Tuning the lattice parameter a of ZrO2 (P2_1/c) by pressure

Target: a lattice parameter a of 5.038 Å for ZrO2 (P2_1/c), within 0.008 Å. Calculations with PBEsol in VASP 6.6.1 search over pressure. The search is limited to runs at 0, 3, 6 and 12 GPa.

The first run, at 0 GPa, gives 5.131 Å. The value so far is too high. Since pressure usually shortens the lattice parameters, the next run uses 3 GPa, which gives 5.087 Å. On a straight line through the last two points, the target lies at about 6.3 GPa. A run at the nearest setting, 6 GPa, gives 5.041 Å. That is close enough to 5.038 Å, within tolerance, so no further run is made.